# Locating the pressure at which Sn4TeSeS2 (Pm) reaches a set band gap

The task is to find the pressure that puts the band gap of Sn4TeSeS2 (Pm) at 0.47 eV, with a tolerance of 0.01 eV. We calculate with HSE06, using PySCF. The geometries come from an earlier relaxation with PBEsol, not from the method used for the values. The available settings are 0, 1.5, 3 and 6 GPa. There are no runs at any other setting.

We start at 0 GPa. That gives 0.61 eV.

We started at one end of the settings and landed too high. So the search continues on the only side left, with 3 GPa, giving 0.47 eV.

This lies within the tolerance of the target, and the search is done.